Calculations with LDA in Elk 10.4.9 are performed on one candidate at a time to find which of 13 crystals that contain platinum has a density of states near the Fermi level of 0.433 states/eV per atom, within 0.020 states/eV per atom. Prior to these calculations, the structures were relaxed with PBE.

Known values of the mean atomic mass for the candidates are collected in the following table.

| candidate | mean atomic mass (u) |
|---|---|
| Pt3Sn (Cu3Au type) | 176 |
| PtRuSiGe (P4mm) | 99 |
| InPt3 (Cu3Au type) | 175 |
| Al2CuPt (P4mm) | 78 |
| Cu5Pt3 (P2/m) | 113 |
| Al2Pt (antifluorite) | 83 |
| LiPt3 (Cu3Au type) | 148 |
| ScPt3 (Cu3Au type) | 158 |
| ZnPt3 (Cu3Au type) | 163 |
| PtW3 (P2/m) | 187 |
| PdPtSi (P-62m) | 110 |
| Ga2Pt (antifluorite) | 112 |
| Mg2Pt (antifluorite) | 81 |

For crystals that contain platinum, it is known from earlier results that the density of states near the Fermi level is mostly higher where the mean atomic mass is higher. This relation served as a guide in the search.

The search is begun with PtRuSiGe, giving 0.406 states/eV per atom.

This result is too low, so a crystal with a higher mean atomic mass is taken next: PdPtSi, with a mean atomic mass of 110 u. It gives 0.182 states/eV per atom.

The rule of thumb is not borne out by PdPtSi, whose result lies further from the target. Factors other than the mean atomic mass are evidently involved, and further candidates are calculated. To raise the result, a crystal with a higher mean atomic mass is selected: LiPt3 (148 u). Its calculation yields 0.620 states/eV per atom.

To lower the result, a crystal with a lower mean atomic mass is selected: Cu5Pt3 (113 u). Its calculation yields 0.566 states/eV per atom.

The result lies above the target. Accordingly, Ga2Pt, whose mean atomic mass of 112 u is lower, is calculated next and gives 0.441 states/eV per atom.

This crystal is therefore the one that was sought, and the search was concluded after five runs.